### Which of the crystals that contain zirconium has the wanted volume per atom

Of 11 crystals that contain zirconium, I want the one whose volume per atom is 11.092 Å³, within 0.400 Å³. Calculations with PET-MAD-S 1.6 in UPET are done for one candidate at a time.

For all candidates the mean atomic mass is known in advance:

```
candidate   structure  mean atomic mass (u)
Ba2Zr2N3F3       P4mm                  55.6
Zr2TiIn        P4/mmm                  86.3
Zr4P4C         I4/mmm                  55.6
ZrPtSi2        Pmc2_1                  85.6
ZrTiO4          P-4m2                  33.8
ZrTi2Pb3O9         Cm                  63.5
ZrHfSiGeO8        I-4                  41.5
Zr2NbRuN4        Cmmm                  54.1
Zr4HfNb2N7       C2/m                  59.1
ZrHf2SnO8       I-42m                  57.9
Zr2SiGe        Pmn2_1                  70.8
```

For crystals that contain zirconium, earlier results suggest that a higher mean atomic mass mostly goes with a larger volume per atom, and the choice of candidates follows this.

1. The calculation for Zr2SiGe, the first candidate, gives 18.248 Å³.
2. Above target. The next choice is ZrHfSiGeO8, with a lower mean atomic mass of 41.5 u, giving 10.085 Å³.
3. Too low, so I pick Zr2NbRuN4, whose mean atomic mass is higher at 54.1 u. Its result is 11.190 Å³.

So this is the crystal that fits the target of 11.092 Å³. The search ends after three runs.